**Finding the biaxial strain in the (001) plane that gives AlGaInN3 (Imm2) a chosen mean nearest-neighbour distance**

Here we look for the biaxial strain in the (001) plane at which the mean nearest-neighbour distance of AlGaInN3 (Imm2) equals 1.9960 Å, within 0.0010 Å, based on PBE calculations in CP2K. Runs are available only at the following settings: 0, +1.2, +2.4 and +3.6 %.

The first calculation is done at 0 % and comes out at 1.9877 Å. Going to +2.4 % is the natural next step, because the value is too low and stretching a crystal usually moves its atoms apart. The run at +2.4 % gives 2.0032 Å. Drawing a straight line through the last two results puts the target near +1.3 %. The closest setting on offer is +1.2 %, and it gives 1.9954 Å. This result is close enough to the target of 1.9960 Å, and the search stops after three runs.